Among 9 crystals of space group Fm-3m, the search looks for one with an effective electron mass of 0.247 mₑ (within 0.010 mₑ). Each candidate is calculated separately with r2SCAN in VASP.

The following table collects the band gap of the candidates, as found in earlier calculations.

```
candidate,band gap (eV)
Rb2TeBr6,2.1
Sr6BiAsN2,0.7
Tl2SiF6,5.4
Tl2SeBr6,1.9
Cs2NaSbCl6,3.4
SrCaTi2O6,2.3
SrCaZr2O6,3.9
TiSnPb2O6,3.1
SrCaHf2O6,4.3
```

Among crystals of space group Fm-3m, earlier results suggest that a larger band gap mostly goes with a larger effective electron mass. The search uses this to choose the next candidate.

The search begins with SrCaTi2O6, which gives 0.593 mₑ. The last result is too high, so a crystal with a smaller band gap is next: Tl2SeBr6, whose band gap is 1.9 eV. It gives 0.363 mₑ. Too high, so the next choice is Sr6BiAsN2, whose band gap is smaller (0.7 eV). The result is 0.249 mₑ. The search stops here, since this crystal is the one that was looked for.